**Finding the share of Sc replaced by Al that gives Sc3GaO6 (R3) a chosen mean nearest-neighbour distance**

The task is to find the share of Sc replaced by Al at which Sc3GaO6 (R3) has a mean nearest-neighbour distance of 2.009 Å, to within 0.007 Å. The calculations use PBEsol in VASP 6.6.1. Only the following settings are available for runs: 0, 33.3, 66.7 and 100 %.

Starting at 100 %, we find 1.873 Å.
An initial calculation at the limit of the range gave a value below the target. Only settings in one direction are therefore left, and 33.3 % follows with 1.938 Å.
The last step went the right way but not far enough, so we go further, to 0 %. This gives 2.009 Å.
That is within the tolerance, and the search is complete.

Here is the full list of runs from this exercise, kept in the order of calculation.

| share replaced (%) | mean nearest-neighbour distance (Å) |
|---|---|
| 100 | 1.873 |
| 33.3 | 1.938 |
| 0 | 2.009 |